The task is to find, among 8 crystals of space group P2_1/m that contain tin, one with a transverse speed of sound of 1.764 km/s, give or take 0.050 km/s. Candidates are calculated one by one with MACE-MPA-0 in MACE.

For each candidate, the mean nearest-neighbour distance has already been calculated. Those values are as follows.

```
candidate,mean nearest-neighbour distance (Å)
CoNiCuSn,2.5660
GeSn2N4,1.9321
SiGeSn2,2.4957
Si2SnN4,1.7766
Cu2PdSn,2.6385
NiCuAgSn,2.6136
SiSn2Pb,2.6363
Ge2SnN4,1.8753
```

Looking at earlier results for crystals of space group P2_1/m that contain tin, a larger mean nearest-neighbour distance generally comes with a lower transverse speed of sound. This trend, limited to crystals of space group P2_1/m that contain tin, shapes the search.

First up is Si2SnN4: its transverse speed of sound comes out at 3.747 km/s. The last result is too high. Going to a larger mean nearest-neighbour distance means Cu2PdSn, with 2.6385 Å, and its result is 1.780 km/s. That settles it: this is the crystal that meets the target of 1.764 km/s.